# Finding the biaxial strain in the (001) plane at which MnFe (P4/nmm) has a given Fermi velocity

The task is to find the biaxial strain in the (001) plane at which MnFe (P4/nmm) has a Fermi velocity of 1.817 ×10⁵ m/s. A deviation of 0.020 ×10⁵ m/s is allowed. Each run is a calculation with PBEsol, done in GPAW 26.7.0. The allowed settings are -1.5, 0, +0.75 and +1.5 %. We cannot run a calculation at any other setting.

At 0 %, the first calculation gives 2.000 ×10⁵ m/s. We are too high, but one run cannot show the way. The next run is at −1.5 %. It gives 2.238 ×10⁵ m/s. A straight line through the last two runs reaches the target at about +1.15 %. The nearest setting available is +1.5 %. It gives 1.827 ×10⁵ m/s. The target of 1.817 ×10⁵ m/s is reached within the tolerance. The search ends after three runs.

All runs so far are collected in the following table, in order.

| strain (%) | mean Fermi velocity (×10⁵ m/s) |
|---|---|
| 0 | 2.000 |
| −1.5 | 2.238 |
| 1.5 | 1.827 |